Silicon-doped crystals: selection of a crystal with a given maximum gap near the Fermi level

Among 14 silicon-doped crystals, a crystal with a maximum gap near the Fermi level of 4.513 eV ± 0.200 eV is sought. Candidates are calculated one after another using the unnamed code at the PBEsol level.

The table below lists the distance to the site's neighbours of the candidates, as determined in earlier calculations.

| candidate | crystal structure | defect | mean distance to neighbours (Å) |
|---|---|---|---|
| AlGa2In3N6 | Cm | Si-doped, cell of 36 atoms | 1.8002 |
| AlAuAsBr | Cc | Si-doped, cell of 32 atoms | 2.5792 |
| AlGaO3 | Cm | Si-doped, cell of 30 atoms | 1.8277 |
| CdAs2 | I4_122 | Si-doped, cell of 24 atoms | 2.4712 |
| AlPO4 | I-4 | Si-doped, −1% biaxial strain in the (001) plane, cell of 48 atoms | 1.6393 |
| GaAlN2 | P-4m2 | Si-doped, cell of 32 atoms | 1.7826 |
| Sc2Ge2O7 | C2/m | Si-doped, cell of 33 atoms | 1.6441 |
| Ga4As3P | Amm2 | Si-doped, −1.5% biaxial strain in the (001) plane, cell of 32 atoms | 2.3742 |
| InB2N3 | Cmc2_1 | Si-doped, cell of 48 atoms | 1.7551 |
| ZnGeO3 | R-3 | Si-doped, cell of 40 atoms | 1.8099 |
| ZrHfGe2O8 | I-4 | Si-doped, cell of 24 atoms | 1.6725 |
| Al2GaInO6 | Cm | Si-doped, cell of 30 atoms | 1.6614 |
| MgTe | wurtzite | Si-doped, cell of 36 atoms | 2.6975 |
| Sc2AlInO6 | R3 | Si-doped, cell of 40 atoms | 1.8333 |

The choice of candidates is guided by earlier results for silicon-doped crystals, in which a larger distance to the site's neighbours mostly goes with a smaller maximum gap near the Fermi level. Si-doped AlGaO3 was calculated first and yielded 2.955 eV. To bring the value up, the next pick had a smaller distance to the site's neighbours. It was Si-doped AlPO4, whose distance to the site's neighbours was 1.6393 Å, and the result was 5.554 eV. A linear estimate from the last two points places the target near a distance to the site's neighbours of 1.7148 Å. The closest remaining candidate is Si-doped InB2N3, at 1.7551 Å, which yielded 0.449 eV. A straight line through the last two results put the target at a distance to the site's neighbours of about 1.6629 Å. Of the remaining candidates, Si-doped Al2GaInO6 came nearest (1.6614 Å) and gave 2.592 eV. Being below the target, the result points to a smaller distance to the site's neighbours. For Si-doped Sc2Ge2O7 (distance to the site's neighbours 1.6441 Å), the calculation gave 4.425 eV. The target of 4.513 eV is thereby met within the tolerance, and this crystal is identified as the one sought.